# Choosing the biaxial strain in the (100) plane at which TiO2 (P4_2/mnm) attains a required density

At which biaxial strain in the (100) plane does the density of TiO2 (P4_2/mnm) reach 4.20 g/cm³, to within 0.01 g/cm³? Calculations with optB86b-vdW in VASP are used to find out. Runs are possible at -3, -1.5, 0, +1.5 and +3 % and at no other settings.

At +3 %, the starting point, the result is 4.12 g/cm³.

The current value is too low. It is known that stretching a crystal usually lowers its density, so the appropriate next step is 0 %, for which the value is 4.20 g/cm³.

Since this is close enough to 4.20 g/cm³, the search ends at this point.